To find a crystal among 9 crystals that contain phosphorus with a Young's modulus of 317.17 GPa, within 9.00 GPa, the candidates were calculated one by one with GFN1-xTB, using tblite. Before the search, the volume per atom of every candidate was available from earlier work, and these values were tabulated as follows.

| candidate | volume per atom (Å³) |
|---|---|
| B4As2PN (R3m) | 11.102 |
| Al2Ga2InP5 (Cm) | 22.556 |
| Al3GaAs2P2 (Pm) | 21.780 |
| Ga4SbAsP2 (Cm) | 24.304 |
| Al6SbAsP4 (Pm) | 21.901 |
| B4P3N (Pmm2) | 10.322 |
| Al4AsP2N (R3m) | 19.268 |
| In6P5N (C222) | 24.931 |
| B5P4N (R3m) | 10.786 |

Earlier results for crystals that contain phosphorus showed that those with a larger volume per atom mostly had a lower Young's modulus, and this guided the choice of candidates. The search began with Ga4SbAsP2, which gave 80.23 GPa. The result was too low. A candidate with a smaller volume per atom was therefore chosen, B4As2PN at 11.102 Å³, and it gave 256.44 GPa. To bring the value up, the search moved to a smaller volume per atom: B4P3N, with 10.322 Å³, gave 357.64 GPa. The result was too high. A candidate with a larger volume per atom was therefore chosen, B5P4N at 10.786 Å³, and it gave 314.54 GPa. This crystal therefore matched the target of 317.17 GPa, and the search was complete after four runs.